The biaxial strain in the (001) plane required for a prescribed density in CuSnO2 (P4mm)

I ask at which biaxial strain in the (001) plane the density of CuSnO2 (P4mm) reaches 5.584 g/cm³, within 0.010 g/cm³, and answer this with rev-vdW-DF2 calculations in VASP 6.6.1. Only the settings -1.5, 0, +1.5 and +3 % could be computed, so the answer has to be chosen from among them.

A first calculation at 0 % results in 5.722 g/cm³. Since the result is too high and one run does not indicate the direction, I add a run at +3 %, which gives 5.794 g/cm³. I reverse direction and go to −1.5 %, because the last step went the wrong way. It gives 5.586 g/cm³. This matches the target of 5.584 g/cm³ within the tolerance, so I stopped the search after three runs.